Calculations with UPET at the PET-OMAD-S+D3(BJ) level were carried out candidate by candidate to find which of 14 crystals that contain bismuth has an elastic constant C11 of 265.9 GPa within 8.0 GPa.

From earlier calculations, the mean nearest-neighbour distance is available for all candidates. These values are listed below.

```
candidate          mean nearest-neighbour distance (Å)
BiSbSe3 (R3m)                                    2.832
BiSb3Se6 (R3m)                                   2.818
GaBiTeO6 (P312)                                  2.023
BiSb3S6 (R3m)                                    2.692
Li2BiSbO6 (R3)                                   2.021
Li2VBiO6 (R3)                                    1.903
Li2BiPO6 (R3)                                    1.821
GaBiSO6 (P312)                                   1.787
Bi2TeSe (P3m1)                                   2.980
ScBi2SbS6 (R3m)                                  2.651
In5BiSb4 (R3m)                                   2.796
BiSb3Te2Se4 (R3m)                                2.896
GaBiSeO6 (P312)                                  1.889
GaWBiO6 (P312)                                   1.977
```

For crystals that contain bismuth, earlier results indicate that the elastic constant C11 is mostly lower where the mean nearest-neighbour distance is larger. We use this to guide the choice.

The first candidate is GaBiSeO6, with a calculated elastic constant C11 of 282.2 GPa. With the result above the target, we turned to GaWBiO6, whose mean nearest-neighbour distance of 1.977 Å is larger, and found 264.3 GPa. This crystal is therefore the one that was looked for, and the search ends after two runs.